Finding the biaxial strain in the (0001) plane that gives ZrWC2 (P-6m2) a chosen maximum zone-centre phonon frequency without LO shift

At which biaxial strain in the (0001) plane does the maximum zone-centre phonon frequency without LO shift of ZrWC2 (P-6m2) come to 669.8 cm⁻¹, within 4.0 cm⁻¹? The following runs with PET-OMat-S in UPET 0.3.1 settle this. The workflow can run calculations only at -2, -1, 0, +1 and +2 %.

At 0 %, the first calculation gives 682.9 cm⁻¹. The value is too high. With only one run we cannot tell the direction, so we try +1 % next and get 671.6 cm⁻¹. This meets the target within the tolerance, and the search is complete after two runs.